The pressure at which the minimum optical phonon frequency of Cu2AgSb (F-43m) reaches 64.96 cm⁻¹, within 2.00 cm⁻¹, is sought by calculations with r2SCAN in GPAW. Runs are possible only at the following settings: 0, 2, 4 and 6 GPa.

The initial calculation is performed at 0 GPa and yields 28.30 cm⁻¹. 4 GPa was chosen next and gave 56.51 cm⁻¹. It was selected because the first run, made at an extreme setting, gave a value that was too low, which leaves only the settings on one side. By linear estimate, the target should be reached at about 5.2 GPa. The next run is therefore made at 6 GPa, which gives 66.31 cm⁻¹. This is within the tolerance, and the search ends after three runs.